We look for the pressure at which LiI (rock salt) has a band gap of 5.868 eV. A deviation of up to 0.005 eV is accepted. Each run is a B3LYP calculation with PySCF. The crystal structures were relaxed beforehand with PBE. Only the settings 0, 1, 2, 3 and 4 GPa are available for runs.

Starting point: 0 GPa. This gives 5.741 eV. The opening run used one end of the settings. Its value is below what we want. Only the settings on one side can help now. With 2 GPa, the result is 5.880 eV. The results at 0 GPa and 2 GPa bracket the target. We try 1 GPa, which lies in between. The result is 5.867 eV. That is within the tolerance of the target. The search ends here. If exactly 5.868 eV is needed, interpolation points to about 1.08 GPa.